Among 12 crystals that contain boron, the aim is to find one with a minimum direct gap of 3.421 eV, within 0.200 eV, by calculating the minimum direct gap with LDA in FLEUR for one candidate after another. The structures used here had been relaxed beforehand with PBEsol.

The table below lists the mean atomic mass, already known, for each candidate.

| candidate | structure | mean atomic mass (u) |
|---|---|---|
| In2BP3 | Imm2 | 55.6 |
| AlBAs2 | P-4m2 | 46.9 |
| BN | wurtzite | 12.4 |
| AlBP2 | P-4m2 | 24.9 |
| GaBP2 | P-4m2 | 35.6 |
| AlBN2 | P3m1 | 16.5 |
| AlGaBP3 | P3m1 | 33.4 |
| BP | zinc blende | 20.9 |
| Al3BAs2P2 | P3m1 | 37.9 |
| NaBH4 | P4_2/nmc | 6.3 |
| B2PN | R3m | 16.7 |
| AlBN2 | P-4m2 | 16.5 |

Earlier results for crystals that contain boron show that those with a higher mean atomic mass mostly have a smaller minimum direct gap, which guides the choice among these candidates.

1. Calculated first, Al3BAs2P2 gives 0.588 eV.
2. With the result below the target, BP is chosen for its lower mean atomic mass of 20.9 u. It gives 3.392 eV.

The crystal thus meets the target within the tolerance, and the search ended.